**Tuning the band gap of BaTiO3 (Amm2) by varying the strain along [010] under uniaxial stress**

Using VASP 6.6.1 with HSEsol, we search for the strain along [010] under uniaxial stress at which the band gap of BaTiO3 (Amm2) equals 3.89 eV within 0.02 eV. The crystal structures had been relaxed with PBE before these calculations were carried out. Calculations can only be run at the following settings: 0, +1, +2 and +3 %.

Starting at 0 %, we obtain 3.77 eV. At the extreme setting the value is too low. With no setting further out to try, the search has to continue on the opposite side, and +2 % is the next candidate. Its result is 3.92 eV. With the target bracketed by the runs at 0 % and +2 %, the next choice is +1 %. This gives 3.84 eV. The target of 3.89 eV lies between the results for +1 % and +2 %, which are neighbouring settings, but neither result falls within the tolerance. The closer of the two is +2 %, with 3.92 eV. A straight line between the two results would reach the target at about +1.6 %.